## Screening crystals of space group F-43m that contain oxygen for a target band gap

Which of 11 crystals of space group F-43m that contain oxygen has a band gap of 3.5 eV, within 0.2 eV? The band gap is calculated with LAK in VASP for one candidate at a time. Structures: relaxed with r2SCAN prior to these calculations.

Candidates, with mean atomic mass as already known:

```
candidate,mean atomic mass (u)
NaLaHfPbO6,64.4
LaZrAlPbO6,56.0
BaNaNbBiO6,55.8
NaLaZrHfO6,52.8
LaAlSnPbO6,58.8
NaSrNbBiO6,50.8
LaTiAlPbO6,51.7
NaCaNbBiO6,46.1
NaLaHfNbO6,52.9
LaHfAlPbO6,64.8
NaLaHfSnO6,55.5
```

Guide for the choice: in earlier results on crystals of space group F-43m that contain oxygen, those with a higher mean atomic mass mostly had a larger band gap.

Candidate 1, LaHfAlPbO6: band gap 4.0 eV. A candidate with a lower mean atomic mass should bring the value down. The next one is NaLaHfPbO6, whose mean atomic mass is 64.4 u, and it gives 3.6 eV. This meets the target. Result: NaLaHfPbO6, 3.6 eV, after two runs.